The question was which of 9 crystals of space group P4/mmm has a mean nearest-neighbour distance of 2.71 Å, within 0.03 Å. The mean nearest-neighbour distance had to be calculated with PBEsol in GPAW for one candidate at a time. Below is the mean atomic mass of every candidate, which did not need to be calculated:

| candidate | mean atomic mass (u) |
|---|---|
| Mn6ZnSnC2 | 53.8 |
| Y6AlGaC2 | 65.4 |
| TiRuCN | 43.7 |
| Fe13Co3 | 56.4 |
| TaAlGe2O6 | 44.9 |
| Cs2SnPbCl6 | 80.4 |
| V13Cu3 | 53.3 |
| Ti2SnPbO6 | 51.8 |
| Sr6TeCN2 | 69.3 |

In earlier results for crystals of space group P4/mmm, the mean atomic masses and mean nearest-neighbour distances mostly rise together, a higher mean atomic mass going with a larger mean nearest-neighbour distance. I used this when choosing among the candidates.

1. The first candidate was Fe13Co3, for which the mean nearest-neighbour distance came out as 2.43 Å.
2. This value is too low. A higher mean atomic mass was called for, so I chose Y6AlGaC2, at 65.4 u, which gave 2.61 Å.
3. On a straight line through the two latest results, the target corresponds to a mean atomic mass of about 70.4 u. Among the remaining crystals, Sr6TeCN2 is closest at 69.3 u. It gave 2.70 Å.

The search can stop here, as this crystal matches the target value, 2.71 Å.